**Finding the strain along [1-100] under uniaxial stress at which BiSbTeSe2 (R3m) reached the transverse strain we wanted**

The question was at which strain along [1-100] under uniaxial stress the transverse strain of BiSbTeSe2 (R3m) would reach -0.36 %, within 0.07 %, and we answered it with PBE+D3(BJ) calculations in VASP. Only the settings -2, -1, +1 and +2 % are admissible for the calculations.

We opened with a run at -1 %. It returned 0.33 %.
At this point the value was too high. We knew that a crystal that is stretched in one direction usually shrinks across it, so we moved to +2 %, which gave -0.65 %.
Joining the last two results with a straight line pointed to about +1.1 % for the target. The run at +1 %, the nearest available setting, gave -0.33 %.
So we had hit the target within the tolerance and stopped.